**How biaxial strain in the (001) plane controls the strain normal to the plane of NiPS3 (C2/m)**

For NiPS3 (C2/m), the strain normal to the plane depends on biaxial strain in the (001) plane. Which value gives -0.257 %, within 0.040 %? r2SCAN+rVV10 calculations in VASP decide. We may pick from -1, -0.5, +0.5 and +1 %. No other setting can be run.

The search begins at +1 %, with a result of -0.373 %.
Here the result is too low. It is known that a crystal that is stretched in a plane usually gets thinner across it. Following this, we try -0.5 %. It yields 0.179 %.
A straight line through the last two runs reaches the target near +0.68 %. The closest available setting is +0.5 %. It gives -0.189 %.
Between +0.5 % and +1 % lies the target, -0.257 %. These two settings are neighbours. Yet neither result is within the tolerance. The nearer one is +0.5 %, giving -0.189 %. Drawing a straight line between them, the target is reached at about +0.68 %.